Which of the films that contain molybdenum has the wanted density of states near the Fermi level

Goal: among 10 films that contain molybdenum, find one whose density of states near the Fermi level is 0.66 states/eV per atom within 0.02 states/eV per atom. Calculations use PBE in VASP 6.6.1, one crystal at a time. Earlier calculations give the mean nearest-neighbour distance of each candidate. They are listed below.

| candidate | crystal structure | film | mean nearest-neighbour distance (Å) |
|---|---|---|---|
| VPt4Mo(100) | C2/m | 12.6 Å | 2.7031 |
| GaMoSi(0001) | P3_212 | 8.8 Å | 2.5667 |
| W2MoSi6(110) | Fmmm | 5.9 Å | 2.4330 |
| Mo2AsP(100) | Pmn2_1 | 9.9 Å | 2.4346 |
| WMo(110) | P4/mmm | 6.7 Å | 2.6800 |
| Mo3SbP2(11-20) | – | 10 Å, Sb at the surface | 2.4911 |
| MoC(11-20) | WC type | 7.3 Å | 2.1171 |
| VNi4Mo(100) | C2/m | 6.3 Å | 2.5016 |
| MoSO(100) | Cmmm | 6.9 Å | 2.0300 |
| NbMoN2(11-20) | P-6m2 | 5.9 Å | 2.0765 |

Among films that contain molybdenum, mean nearest-neighbour distance and density of states near the Fermi level mostly rise together: a larger mean nearest-neighbour distance tends to mean a higher density of states near the Fermi level. This guides our choice.

We calculate VPt4Mo(100) first and get 1.06 states/eV per atom. Too high. Next is MoC(11-20), whose mean nearest-neighbour distance is smaller, at 2.1171 Å. The result is 0.47 states/eV per atom. Since the result is too low, the next candidate has a larger mean nearest-neighbour distance: W2MoSi6(110), at 2.4330 Å, giving 0.55 states/eV per atom. This is too low, so we pick a crystal with a larger mean nearest-neighbour distance: GaMoSi(0001), at 2.5667 Å. It gives 0.67 states/eV per atom. That is the crystal we were after. The search ends.